## Finding a target surface energy among films that contain platinum

Which of these 10 films that contain platinum has a surface energy of 2.03 J/m², within 0.03 J/m²? Each candidate is calculated in turn, with MEAM in LAMMPS 22 Jul 2025.

Below is the mean nearest-neighbour distance for each candidate, taken from earlier calculations.

```
candidate,crystal structure,film,mean nearest-neighbour distance (Å)
Al3Pt2(10-10),P-3m1,10.9 Å,2.5379
CoPt3(111),Cu3Au type,4.4 Å,2.6022
Cu4Pt(10-11),R-3m,9.1 Å,2.5103
VPt3(111),Cu3Au type,11.3 Å,2.6795
AlPt3(111),Cu3Au type,8.9 Å,2.6961
Pt2Mo(001),Immm,12.5 Å,2.7060
FePt(101),P4/mmm,8.7 Å,2.6047
NiPt3(001),C2/c,8.9 Å,2.6524
TiPt3(111),Cu3Au type,11.3 Å,2.7753
Ni4Pt3(100),C2/m,16.0 Å,2.5414
```

Among films that contain platinum, earlier results link the two properties. When the mean nearest-neighbour distance is larger, the surface energy is mostly higher. The choice follows this.

The search begins with Pt2Mo(001), whose surface energy is 2.66 J/m².

Too high. Next comes a crystal with a smaller mean nearest-neighbour distance, Ni4Pt3(100) (2.5414 Å). Result: 2.04 J/m².

The result is within the tolerance. The search ends with this crystal.